The aim was to find the strain along [010] under uniaxial stress at which the mean nearest-neighbour distance of WMo3N4 (C2/m) reached 2.171 Å, within 0.001 Å. This was determined by calculations with PET-OMat-S in UPET 0.3.1. Only the settings -3, -1.5, 0, +1.5 and +3 % were open to calculation.

The run at 0 % came first and gave 2.177 Å. The value so far was too high. Since stretching a crystal usually moves its atoms apart, the next run used −1.5 %, which gave 2.174 Å. A linear estimate from the last two runs gave about −3.0 %, and the calculation was therefore made at −3 %, the nearest setting, yielding 2.171 Å. With this value inside the tolerance, the search was complete after three runs.